### Exercise: choosing among crystals that contain zinc by maximum zone-centre phonon frequency without LO shift

Task: search 11 crystals that contain zinc for a maximum zone-centre phonon frequency without LO shift of 142.44 cm⁻¹ within 20.00 cm⁻¹, running MACE-MPA-0 in MACE for one candidate at a time.

Start from volume per atom, known for each candidate from earlier calculations.

```
candidate    structure  volume per atom (Å³)
Zn3CdSiSnO8        R3m                  11.7
Hf2ZnPt           P4mm                  18.1
ZnSnBiP           Pmm2                  28.6
Ca8ZnCdO10        R-3m                  13.6
Zn2TeSe            R3m                  26.7
Mg2ZnCdS4         P4mm                  18.4
ZnCd2HgTe4          Pm                  34.9
ZnSnSbP           Pmm2                  27.5
ZnGa2SnO6        P-6m2                  12.0
ZnCu2PbSe4       I-42m                  24.7
HfZnTl2S4         C2/m                  23.9
```

Earlier results for crystals that contain zinc show that a larger volume per atom mostly goes with a lower maximum zone-centre phonon frequency without LO shift. This guides the choice.

Candidate 1 is ZnSnSbP, which gives 284.98 cm⁻¹. The result is above the target, so we move to a larger volume per atom and take ZnCd2HgTe4, at 34.9 Å³. Result: 153.63 cm⁻¹. This is the one looked for. It agrees with 142.44 cm⁻¹ within the tolerance.